The question is which biaxial strain in its plane brings the film height of HfTaSe2S2 (single layer) to 3.203 Å, within 0.007 Å. Each run uses r2SCAN in GPAW. Only the settings 0, +1.2, +2.4 and +4.8 % are available for runs.

At 0 %, the result is 3.272 Å. The first run used the extreme setting and gave a value that is too high, so only settings on one side remain. The next is +1.2 %, which gives 3.240 Å. A straight line through the last two runs reaches the target at about +2.6 %. The nearest available setting, +2.4 %, gives 3.206 Å. The result lies within tolerance, and the search is complete after three runs.